**Selecting from crystals that contain oxygen by target minimum direct gap**

Calculations with RPBE in Elk are run on one candidate at a time to find which of 11 crystals that contain oxygen has a minimum direct gap of 0.458 eV, within 0.080 eV. Before the calculations, the structures were relaxed using PBEsol. Listed below is the mean atomic mass of each candidate, known beforehand.

| candidate | structure | mean atomic mass (u) |
|---|---|---|
| BaTiO3 | cubic perovskite | 46.64 |
| KAlO2 | Fd-3m | 24.52 |
| AlTlO2 | Fd-3m | 65.84 |
| CaSnO3 | cubic perovskite | 41.36 |
| AlGaAg2O4 | P-3m1 | 47.06 |
| GeSnO3 | cubic perovskite | 47.87 |
| ScAuO2 | P6_3/mmc | 68.48 |
| BaSnO3 | cubic perovskite | 60.81 |
| SrSnO3 | cubic perovskite | 50.87 |
| RbAlO2 | Fd-3m | 36.11 |
| RbYTeO | Pmm2 | 79.49 |

Earlier results for crystals that contain oxygen show that those with a higher mean atomic mass mostly have a smaller minimum direct gap, which guides the choice. The search starts with AlTlO2, which gives 2.562 eV. That is too high. The next candidate has a higher mean atomic mass: RbYTeO (79.49 u), which gives 0.467 eV. Close enough to 0.458 eV, so this crystal is the one looked for.